Tuning the volume per atom of Ca4SiBr4 (P-43m) by share of Br replaced by I

The share of Br replaced by I is sought at which the volume per atom of Ca4SiBr4 (P-43m) comes to 34.993 Å³, within 0.300 Å³. The volume per atom is calculated with LDA in VASP. Runs can be made only at 0, 25, 50, 75 and 100 %.

The first run is at 50 % and gives 36.049 Å³. The value is too high. One run does not give the direction, so a second run follows at 75 %: 37.766 Å³.

The last two runs, joined by a straight line, put the target near 35 %. Run at 25 %, the closest available: 35.093 Å³. The result lies within the tolerance around the target 34.993 Å³. The search stops after three runs.